At which biaxial strain in the (001) plane does the density of Sr6ZnRu2O12 (C2/m) reach 5.727 g/cm³, within 0.020 g/cm³? Calculations with PET-OMAD-S+D3(BJ) in UPET answer this. Values are available at -2.4, -1.2, 0, +1.2 and +2.4 %. Other settings have no entries.

Run 1 is at 0 %. The result is 5.904 g/cm³.
Because stretching a crystal usually lowers its density, a value that is too high calls for a move to +1.2 %. The run with +1.2 % gives 5.818 g/cm³.
A linear estimate places the target at about +2.5 %. So the next run is at +2.4 %, which gives 5.732 g/cm³.
This meets the target of 5.727 g/cm³. The setting is +2.4 %, with 5.732 g/cm³. The search took three runs.